**Identifying a crystal with the target electron affinity among films that contain nitrogen**

The aim is to find, among 10 films that contain nitrogen, a crystal whose electron affinity is within 0.100 eV of 2.097 eV. Each candidate is calculated in turn with HSE06 in the unnamed plane-wave code. The structures had been relaxed with PBEsol before these calculations.

Earlier calculations give the following values of band gap for the candidates.

| candidate | crystal structure | film | band gap (eV) |
|---|---|---|---|
| In6PN5(10-10) | P31m | 16.4 Å | 1.0 |
| ScGaN2(10-10) | R-3m | 5.4 Å | 1.8 |
| GaIn3N4(11-20) | R3m | 6.9 Å | 1.6 |
| In2PN(110) | Pmc2_1 | 16.6 Å | 1.0 |
| Y2ScGaN4(11-20) | R3m | 4.9 Å | 1.7 |
| Cd3HgGe4N8(010) | – | 14 Å, Hg at the surface | 2.1 |
| Sr10H2N5F3(001) | – | 13 Å, H at the surface | 1.9 |
| YSc2InN4(100) | I-4m2 | 11.6 Å | 2.0 |
| GaIn3AsN3(11-20) | P3m1 | 7.1 Å | 0.2 |
| Sr10N5Cl2F3(001) | – | 13 Å, Cl at the surface | 2.2 |

Earlier results for films that contain nitrogen show that those with a larger band gap mostly have a smaller electron affinity, which guides the choice. Sr10N5Cl2F3(001) comes first and gives 1.444 eV. Since the result is too low, we turn to a smaller band gap and take Sr10H2N5F3(001) (1.9 eV). It gives 1.075 eV. Contrary to the rule of thumb, the result moved away from the target with Sr10H2N5F3(001). Factors other than the band gap play a role, and we go on. Since the result is too low, we turn to a smaller band gap and take GaIn3N4(11-20) (1.6 eV). It gives 4.340 eV. A linear estimate from the last two results places the target at a band gap of about 1.8 eV. The closest remaining candidate is ScGaN2(10-10), at 1.8 eV, which gives 2.150 eV. The search therefore ends here, with this crystal as the one sought.